What biaxial strain in the (010) plane gives AlGa2As2P (Imm2) the wanted mean nearest-neighbour distance

I search for the biaxial strain in the (010) plane that gives AlGa2As2P (Imm2) a mean nearest-neighbour distance of 2.3992 Å (tolerance 0.0020 Å), calculating with PBEsol in ABINIT. I can only run the calculations at -3, -2, -1 and 0 %.

I start at 0 %, which gives 2.4127 Å. The last result is too high, and stretching a crystal usually moves its atoms apart. I therefore chose -2 % as the next setting. Result: 2.3848 Å. From a straight line through the last two runs the target should lie at about -1.0 %. At -1 %, the closest I can use, I get 2.3986 Å. That is within the tolerance, so I stop here after three runs.